## Finding the share of Te replaced by Se at which AgTe3 (Im-3m) reaches a target volume per atom

To find the share of Te replaced by Se at which the volume per atom of AgTe3 (Im-3m) is 26.11 Å³, within 0.40 Å³, I ran a series of calculations with PBE in GPAW. The settings open to us are 0, 33.3, 66.7 and 100 %, and no other values can be run.

I started at 0 % and got 28.73 Å³. Because the run at the end of the range already gave too high a value, the remaining candidates all lay on one side of it. Of those, 33.3 % was next, and it gave 26.22 Å³. Since this lies within the tolerance, the search was complete after two runs.